**Identification of a crystal with a given band gap among crystals that contain silicon**

For 8 crystals that contain silicon, the band gap is not yet known. The crystal that reaches 0.88 eV, within 0.09 eV, is located by calculating the candidates successively with mBJ in VASP. Structural relaxation preceded these calculations and was carried out with r2SCAN. Known in advance for all candidates is the mean atomic mass, as listed here:

| candidate | mean atomic mass (u) |
|---|---|
| Si2CO6 (C2) | 18.24 |
| Mg3Si2Ge2SnN8 (P1) | 31.57 |
| HfSiSn2O8 (Pmmm) | 47.67 |
| Si5Ge3 (Cm) | 44.79 |
| Cu2HgSiS4 (Pmn2_1) | 60.50 |
| Zn2SiGeP4 (Pc) | 44.42 |
| In4SiO8 (C2/m) | 47.34 |
| Cu2HgSiTe4 (I-42m) | 108.27 |

Among crystals that contain silicon, a higher mean atomic mass has generally gone together with a smaller band gap in earlier results, and the search makes use of this. For Si2CO6, the first candidate, the calculation yields 8.76 eV. The value lies above the target. The search therefore turns to Cu2HgSiTe4, whose mean atomic mass of 108.27 u is higher, and obtains 0.45 eV. A lower mean atomic mass is called for, as the last value was too low. For Cu2HgSiS4, with a mean atomic mass of 60.50 u, the calculation gives 0.93 eV. Its value lies within the tolerance, and this crystal is accordingly the one that was sought. The search required three runs.